The share of Pb replaced by Sn required for a target lattice parameter a of LaPb3 (Cu3Au type)

Calculations with PET-OMAD-S in UPET are used to find the share of Pb replaced by Sn that brings the lattice parameter a of LaPb3 (Cu3Au type) to 4.744 Å, within 0.008 Å. Calculations are available only at the following settings: 0, 33.3, 66.7 and 100 %.

The first run, at 66.7 %, gives 4.797 Å. A second run is needed to find the direction, since the value is too high. At 100 % it gives 4.739 Å. The target of 4.744 Å is thus met within the tolerance, and the search stops here. By interpolation, the setting for exactly 4.744 Å is about 97.1 %.